Searching crystals that contain carbon for a target elastic constant C11

Among 11 crystals that contain carbon, the aim is to find one whose elastic constant C11 equals 329 GPa to within 10 GPa. Candidates are calculated one after another with SevenNet-l3i5 in SevenNet. For each candidate, the formation energy is known from earlier calculations and is given below.

| candidate | formation energy (eV/atom) |
|---|---|
| Tl2CO (P3m1) | 0.5432 |
| Zr3Mo3Si2C4 (P-3m1) | -0.4772 |
| HfTi2CN2 (P3m1) | -1.4953 |
| VWCN (P3m1) | -0.4931 |
| ZrSi7C8 (R3m) | -0.1595 |
| HfVCN (P4/mmm) | -0.8580 |
| MgHfInC (P-6m2) | -0.3137 |
| Ti2NbCN2 (P3m1) | -1.3071 |
| HfMoC (P3m1) | -0.4503 |
| TiWC (P3m1) | -0.4998 |
| VWC2 (P-6m2) | -0.0336 |

For crystals that contain carbon, earlier results indicate that the formation energy and the elastic constant C11 mostly move in opposite directions: a higher formation energy tends to accompany a smaller value of elastic constant C11. The choice of candidates follows this. The calculation for MgHfInC, taken first, yields 157 GPa. This result is too low, so the next candidate has a lower formation energy: HfVCN, with -0.8580 eV/atom. It gives 525 GPa. A straight line through the previous two results reaches the target at a formation energy of about -0.5681 eV/atom. Calculating TiWC, the closest remaining candidate at -0.4998 eV/atom, gives 333 GPa. The crystal therefore meets the requirement, and no further candidate is examined.